Goal: an effective hole mass of 1.320 mₑ, with a tolerance of 0.040 mₑ. Candidates: 8 crystals of four elements. Method: PBEsol in Quantum ESPRESSO, one crystal per run.

Candidates and their band gap, from earlier calculations:

```
candidate          band gap (eV)
Al3GaIn2P6 (P31m)          1.432
Mg6P3BrCl2 (R32)           1.009
CaH12Br2O6 (P321)          4.152
ScGaIn4N6 (Cm)             0.927
Mg2ZnCd5O8 (Cm)            0.428
LaSc3B4O12 (R32)           4.410
ZrTiPb2O6 (R3m)            2.582
Na2YTe2F (Cmmm)            0.805
```

The choice rests on earlier results for crystals of four elements. There, the effective hole mass is mostly larger where the band gap is larger.

Mg6P3BrCl2 comes first, with an effective hole mass of 0.611 mₑ. The last result is below the target, so the search moves to a larger band gap. CaH12Br2O6, with 4.152 eV, gives 1.311 mₑ. That matches 1.320 mₑ within the tolerance, so this is the crystal.